**Which crystal fits? A target formation energy among crystals that contain silicon**

We search 11 crystals that contain silicon for a formation energy of -0.6116 eV/atom, within 0.1000 eV/atom. Each candidate needs its own calculation. These use LDA in VASP. We start from known values. The table shows the volume per atom of each candidate, taken from earlier calculations.

```
candidate,structure,volume per atom (Å³)
ZrSiN2O,Cm,13.96
HfTi3Si4,Pm,14.78
HfSiO4,I4_1/amd,10.48
HfSiGePbO8,P-1,10.62
SiTeO4,Cmmm,10.75
FeCoRhSi,F-43m,11.44
MgSiO3,Pnma,8.00
HfTi7Si8,Cm,14.52
ZrHfTa2Si4,Pmm2,16.33
ZrW3Si5,Cm,14.60
Zn4SiIBr3,P-43m,27.21
```

Earlier data on crystals that contain silicon help here. In these, the formation energy is mostly higher where the volume per atom is larger. This tells us which candidate to try. SiTeO4 is calculated first. Its formation energy is -1.9330 eV/atom. Too low. We move to a larger volume per atom and choose ZrHfTa2Si4 (16.33 Å³). The result is -0.3879 eV/atom. By a straight line through the last two results, we need a volume per atom of about 15.52 Å³. HfTi3Si4 has 14.78 Å³, the nearest value left. Its result is -0.8588 eV/atom. The search ends here without a match. Based on the results so far and the rule that guided the search, the wanted crystal should have a volume per atom between 14.78 Å³ and 16.33 Å³. None of the untried candidates has a volume per atom in that range. The closest result was that of ZrHfTa2Si4, with -0.3879 eV/atom. The search took three runs in total.